I looked for the biaxial strain in its plane at which VSn2Se6 (single layer) has a work function of 5.833 eV, within 0.007 eV. The runs used LDA in SIESTA. Before these runs, the structures were relaxed with a different method, PBE. Keep in mind that the settings are limited to 0, +0.75, +1.5 and +3 %.

I started at 0 %. That gave 5.799 eV. Since the first setting sits at the edge of the range and fell short, only one direction is open. I ran +1.5 % next. The result is 5.869 eV. A straight line through the last two runs reaches the target at about +0.73 %. The nearest available setting is +0.75 %. It gave 5.834 eV. This lies within the tolerance of the target. The search took three runs.